For Hf2P (P-62m), the aim is to find the biaxial strain in the (0001) plane at which the in-plane stress becomes 6.22 GPa, within 0.80 GPa. This was done with MACE-MPA-0, using MACE. I should say that runs are possible at -3, -1.5, +1.5 and +3 % and at nothing in between.

At -1.5 %, the first calculation gave -4.38 GPa.

Up to now the value is too low. It is known that more stretching needs more tensile stress. Following that, the search moves on to +3 %, where the result is 6.70 GPa. This result is close enough to 6.22 GPa, so no further runs are needed. The search took two runs in total.